The task is to find the share of Ga replaced by Al at which the band gap of GaInN2 (Pm) reaches 0.65 eV, within 0.05 eV. r2SCAN+rVV10 calculations in VASP provide the answer. These calculations use structures previously relaxed with PBE. The setup permits calculations at 0, 25, 50, 75 and 100 % and at no other settings.

The search begins at 75 %, which gives 1.07 eV.

With the value too high and only one run done, we test 25 % to find the direction. It returns 0.75 eV.

The straight line through the two latest runs hits the target at about 9 %. We take 0 %, the nearest setting, and obtain 0.52 eV.

The search ends without a match. Settings 0 % and 25 % are neighbours and bracket the target of 0.65 eV, yet both results fall outside the tolerance. Setting 25 % comes closest with 0.75 eV. Linear interpolation between the two places the target at about 14 %.